Problem: which of 10 sheets that contain bromine has a minimum direct gap of 3.17 eV, to within 0.10 eV? We calculate the minimum direct gap with PBE+D3(BJ) in the unnamed plane-wave code, one candidate at a time.

Before starting, it helps to collect what earlier calculations tell us about the mean nearest-neighbour distance of each candidate:

```
candidate,form,mean nearest-neighbour distance (Å)
IrBr3,2 layers,2.4980
HfBrN,3 layers,2.3327
Ti4BrN4Cl3,single layer,2.1606
LiBiBr2Cl2,single layer,2.6718
MoPBr,single layer,2.5090
AuBr,single layer,2.4981
AlBr3,single layer,2.5120
CaCdBr4,2 layers,2.8243
Sc2Br3F3,3 layers,2.2832
NaLiNb2Br12,2 layers,2.5517
```

Among sheets that contain bromine, a larger mean nearest-neighbour distance has so far mostly gone with a larger minimum direct gap. This guides the choice of the next candidate.

The first candidate is Ti4BrN4Cl3, and its minimum direct gap comes out as 0.61 eV. With the value too low, the next choice is NaLiNb2Br12, which has a larger mean nearest-neighbour distance of 2.5517 Å and gives 1.40 eV. The result is below target, so CaCdBr4, with a larger mean nearest-neighbour distance of 2.8243 Å, is next. It gives 3.32 eV. The value exceeds the target. Next is LiBiBr2Cl2, with a smaller mean nearest-neighbour distance, namely 2.6718 Å. The calculation gives 3.28 eV. The search ends here without a match. From the results so far and the rule we used to guide the search, the crystal we want should have a mean nearest-neighbour distance between 2.5517 Å and 2.6718 Å, but none of the untried candidates falls in that range. The closest result was that of LiBiBr2Cl2, at 3.28 eV.